**Film height of ReMoS4 (single layer) as a function of biaxial strain in its plane**

For ReMoS4 (single layer), the biaxial strain in its plane that gives a film height of 3.242 Å within 0.007 Å is determined with PBE, using GPAW. Only the settings -1.5, -0.75, 0, +0.75 and +1.5 % are available for runs.

The first run, at 0 %, gives 3.275 Å.

The value exceeds the target. Since the direction is not known from a single run, a second run is made at -1.5 %, giving 3.332 Å.

A straight-line estimate through the last two points gives about +0.87 %. The nearest available setting is +0.75 %, and it yields 3.239 Å.

With this, 3.242 Å is reached within the tolerance, and no further setting is tried.